The lattice parameter a of ZrGe2 (Cmcm) is to be brought to 3.83 Å, within 0.01 Å, by choosing the share of Ge replaced by Si. Calculations use PW91 in SIESTA 5.4.2. Only the settings 0, 25, 62.5, 75 and 100 % are available for calculation.

Starting at 75 %, the result is 3.76 Å. The value is too low. The direction is not yet known, so a further run is made at 62.5 %. It yields 3.78 Å.

A linear estimate gives about 31 %. The nearest setting that can be used is 25 %. It gives 3.83 Å. The deviation from 3.83 Å is within the tolerance. In total, the search took three runs.